In this protocol the density of 10 crystals of three elements is calculated one crystal after the other with PET-OMat-S in UPET until one of them reaches 5.782 g/cm³ within 0.200 g/cm³.

The following table lists the mean atomic mass of each candidate, which is already known.

```
candidate             mean atomic mass (u)
LaZnAg (P-6m2)                      104.05
TiMoSi (P-62m)                       57.30
CoNi2Cu (F-43m)                      59.97
Al5RhMo2 (P4/mmm)                    53.72
MnCdTe2 (Cm)                        105.64
YPtBi (half-Heusler)                164.32
HgGeO3 (R32)                         64.24
Na2MnN2 (P-3m1)                      25.79
Zr3MoSi4 (Pm)                        60.25
GaInS3 (C2/m)                        56.14
```

The choice of candidate follows a trend seen in earlier results for crystals of three elements: where the mean atomic mass is higher, the density is mostly higher as well.

1. The search starts with Na2MnN2, whose density is calculated to be 3.137 g/cm³.
2. This is too low, so the next candidate should have a higher mean atomic mass. We choose HgGeO3, whose mean atomic mass is 64.24 u, and obtain 8.705 g/cm³.
3. The straight line through the last two results hits the target near 44.06 u in mean atomic mass. Of the crystals left, Al5RhMo2 is nearest, with 53.72 u. It comes out at 5.899 g/cm³.

Since the value falls inside the tolerance, the search ends here with this crystal as the one sought.